### Picking a crystal with a given transverse speed of sound from crystals with the half-Heusler structure

Using MACE-MPA-0+D3(BJ) in MACE, we calculate the transverse speed of sound of 8 crystals with the half-Heusler structure one by one until one comes within 0.030 km/s of 2.395 km/s.

For each candidate, the volume per atom is already known from earlier calculations:

| candidate | volume per atom (Å³) |
|---|---|
| ZrPtSn | 21.3 |
| TaFeSb | 16.8 |
| ZrPdSn | 21.0 |
| TiNiSn | 16.9 |
| ZrNiGe | 16.6 |
| ZrNiSn | 18.8 |
| TiNiSi | 13.9 |
| TiNiGe | 14.6 |

The choice is guided by a trend seen in earlier results for crystals with the half-Heusler structure: the ones with a larger volume per atom mostly have a lower transverse speed of sound. The first candidate is ZrNiSn, and its transverse speed of sound comes out as 2.995 km/s. To bring the value down, we choose a crystal with a larger volume per atom, namely ZrPtSn (21.3 Å³). The result is 2.297 km/s. A linear estimate from the last two results points to a volume per atom of roughly 20.9 Å³. The closest remaining candidate is ZrPdSn, at 21.0 Å³, which gives 2.395 km/s. So this crystal matches within the tolerance, and the search stops here.